The task is to find the strain along [11-20] under uniaxial stress at which the minimum direct gap of Al2O3 (R3m) reaches 4.022 eV, within 0.006 eV. Each run is a PBE calculation in GPAW 26.7.0. Calculations can be performed at -1.5, -0.75, 0, +0.75 and +1.5 % only.

The search starts at +1.5 %, where the result is 3.961 eV. Only settings on one side of the first run remain, since that run sat at the end of the range and fell below the target. Running 0 % gives 4.024 eV. That lies within the tolerance, which ends the search.